Selection of a crystal by Young's modulus from crystals that contain gallium

Which of 11 crystals that contain gallium has a Young's modulus of 249.88 GPa, within 8.00 GPa? We calculated the Young's modulus with MACE-MPA-0 in MACE 0.3.16, one candidate at a time. The formation energy of each candidate, known from earlier calculations, is listed in the following table.

| candidate | structure | formation energy (eV/atom) |
|---|---|---|
| ScGaCu2O4 | P-6m2 | -1.968 |
| Al2Ga2Sb3As | P-4m2 | -0.198 |
| LaYGa2O6 | Fm-3m | -2.684 |
| Mn2GaTlNi4 | R-3m | -0.085 |
| Al2GaInO6 | Pm | -2.416 |
| Ga4Sb2AsP | Ama2 | -0.252 |
| Ga2In2SiO8 | C2/m | -2.033 |
| GaIn2AsN2 | Imm2 | -0.063 |
| Ga3Au | Amm2 | -0.070 |
| ScGa2BiO6 | R3 | -2.192 |
| GaCd2AgSe4 | I-42m | -0.554 |

For crystals that contain gallium, earlier results indicate that the Young's modulus is mostly lower where the formation energy is higher. The search made use of this relation.

1. For Mn2GaTlNi4, the first candidate, the calculation yields 104.44 GPa.
2. To raise the result, we selected a crystal with a lower formation energy: ScGa2BiO6, at -2.192 eV/atom. Its calculation yields 149.50 GPa.
3. As the result falls short of the target, we turned to a crystal with a lower formation energy, namely LaYGa2O6 (-2.684 eV/atom), which yields 248.23 GPa.

As this value matches the target within the tolerance, the search ends with this crystal, after three runs in total.